Target: a mean nearest-neighbour distance of 2.4549 Å for GaAlAs2 (P-4m2), within 0.0010 Å. Setting varied: biaxial strain in the (001) plane. Each run is calculated with PBEsol in GPAW. Calculations can be performed at -1.6, -0.8, 0, +0.8 and +1.6 % only.

A first calculation at −1.6 % gives 2.4482 Å.

−0.8 % is chosen next because the value is too low and stretching a crystal usually moves its atoms apart. The calculation returns 2.4548 Å.

The target of 2.4549 Å is met within the tolerance after two runs.